## Picking a crystal by its minimum direct gap among crystals of three elements

So we have 11 crystals of three elements to pick from. Target minimum direct gap: 1.672 eV, tolerance 0.100 eV. Calculations are PBEsol in CP2K, one crystal at a time. We already know the formation energy of each candidate from earlier calculations. Here they are.

```
candidate  structure  formation energy (eV/atom)
La5YO9            R3                      -3.422
SrTeO3        P2_1/m                      -1.833
ZnSiO3           R-3                      -2.232
HfTiO4          C2/m                      -3.370
TiSi2O6           C2                      -2.841
Sr2HfO4       I4/mmm                      -3.307
Hf2SN2         P-3m1                      -2.061
HfWO5         Pmc2_1                      -2.730
Y2Ge2Te5       P-3m1                      -0.772
TaSN            C2/m                      -0.961
YAuO2       P6_3/mmc                      -2.262
```

Here is a useful trend. Among crystals of three elements, when the formation energy is higher, the minimum direct gap is mostly smaller. Earlier results show this. We follow it.

First candidate: HfWO5. Result: 2.568 eV. Above target. Next is Hf2SN2, whose formation energy is higher, at -2.061 eV/atom. We get 1.954 eV. From the last two points, a straight line gives a formation energy of roughly -1.754 eV/atom. SrTeO3 is closest among the rest, at -1.833 eV/atom. We get 1.728 eV. Good. This is the crystal we wanted.